For TiAg (P4/nmm), the pressure is sought that brings the density to 7.498 g/cm³, within 0.020 g/cm³, using PET-OMat-S calculations in UPET 0.3.1. Calculations are available only at 0, 1.5, 3 and 6 GPa.

Starting at 0 GPa, the value is 7.396 g/cm³. So far the result is too low. Because pressure raises the density, the search moves to 3 GPa. The result there is 7.610 g/cm³. Drawing a straight line through the last two points puts the target near 1.4 GPa. At 1.5 GPa, the nearest available setting, the value is 7.508 g/cm³. That result meets the target of 7.498 g/cm³ within the tolerance. The search stops after three runs.